A search of crystals that contain silicon by band gap

Among 14 crystals that contain silicon, I searched for one with a band gap of 6.24 eV, within 0.30 eV. The calculations used rSCAN in GPAW 26.7.0, one candidate per run. The crystal structures had been relaxed beforehand with PBEsol, a different method from the one used here.

Each candidate's mean atomic mass is already available. I list them below.

```
candidate     structure  mean atomic mass (u)
NaGaSi2O6          C2/c                    24
LaYSi2O7             C2                    36
AgSiB          P6_3/mmc                    49
WSiGe              I4mm                    95
SiO2             rutile                    20
NiSi              P2_13                    43
SiO2             P3_221                    20
ZrHfSi2O8         I-4m2                    38
SiGeSn2O8          Cmmm                    39
Pt2Si3         P6_3/mmc                    95
Si2GeN4            Imma                    26
HfSi2SnO8         I-4m2                    40
HfNiSi     half-Heusler                    88
TiSi               Cmmm                    38
```

Among crystals that contain silicon, a higher mean atomic mass mostly goes with a smaller band gap. That is what earlier results show. It guided my choice here.

The search began with WSiGe. That gives 0.00 eV. Too low, so I picked Si2GeN4, whose mean atomic mass is lower at 26 u. Its result is 2.41 eV. This falls short. SiO2 (rutile) has a lower mean atomic mass, 20 u, so I tried it next. It gives 6.31 eV. That settles it, after three runs in total.